This memo reports a search for the biaxial strain in the (001) plane at which ScTaPb2O6 (Pmm2) has a density of 8.619 g/cm³, to within 0.003 g/cm³. All runs use MACE-MPA-0 in MACE 0.3.16. Only the following settings can be checked: -1, -0.5, 0, +0.5 and +1 %.

Run 1 was made at 0 % and gave 8.590 g/cm³. The value so far is too low. Since stretching a crystal usually lowers its density, the next run moves to -0.5 %, which gives 8.610 g/cm³.

Continuing in the same direction to -1 % yields 8.617 g/cm³. With 8.617 g/cm³ at -1 %, the target is reached in three runs.